Finding the pressure that gives SnGeSiC (Pmm2) a target Fermi velocity

This page tracks a search for the pressure that brings the Fermi velocity of SnGeSiC (Pmm2) to 8.5 ×10⁵ m/s within 0.1 ×10⁵ m/s, with each run done in CP2K at the rev-vdW-DF2 level. Runs are only possible at the following settings: 0, 4, 8, 12 and 16 GPa.

The search begins at 12 GPa, where the value is 9.1 ×10⁵ m/s. Because the result is too high and the trend is not yet known, a second calculation follows at 4 GPa, with 8.5 ×10⁵ m/s. That is close enough to the target of 8.5 ×10⁵ m/s, and no further runs are needed.